The task is to find the volume per atom that brings the pressure of Ag (diamond) to -0.7 GPa, within 0.2 GPa. Each run is a calculation with revPBE in the unnamed code. The choice of setting is limited. A run can be made at 29.176, 30.444, 31.713, 32.981, 34.249 and 35.518 Å³ only.

At 31.713 Å³, the starting point, the value is 0.0 GPa. The current value is too high. We recall that a smaller volume means a higher pressure. This points to 34.249 Å³ as the next setting, and the calculation gives -1.5 GPa. A straight line through the two latest results suggests about 32.9 Å³. Since 32.981 Å³ is the nearest setting, we run there. It gives -0.8 GPa. That value falls within the tolerance, and the search stops here.

The runs described so far are gathered in the table below, in their original order.

| volume per atom (Å³) | pressure (GPa) |
|---|---|
| 31.713 | 0.0 |
| 34.249 | -1.5 |
| 32.981 | -0.8 |